We want the band gap of LiAlO2 (R-3m) to be 6.98 eV, give or take 0.01 eV. The setting we change is the biaxial strain in the (11-20) plane. Each run is a revPBE calculation in Quantum ESPRESSO. Before these calculations, the structures had been relaxed with LDA. Pick from -0.5, 0, +0.5 and +1 %. Those are the only settings we can run.

The first try is at 0 %, and it gives 6.92 eV. We are below the target, but one run gives no direction. The second run, at +1 %, gives 6.75 eV. From the last two runs, a linear estimate puts the target at about -0.35 %. We take -0.5 %, the closest available. It gives 6.98 eV. That falls within the tolerance. We are done after three runs.